Runs with PBEsol in VASP were used to locate the share of Mg replaced by Zn at which the longitudinal speed of sound of MgO (rock salt) equals 7.6 km/s to within 0.2 km/s. The set of possible settings is fixed: 0, 25, 50, 75 and 100 %.

The first run is at 75 % and gives 6.9 km/s.

Too low, and one result says nothing about the direction. The next run, at 25 %, gives 8.4 km/s.

A linear estimate from the last two points puts the target near 52 %. The closest setting that can be run is 50 %, and it gives 7.6 km/s.

This is close enough to 7.6 km/s, and the search ends after three runs.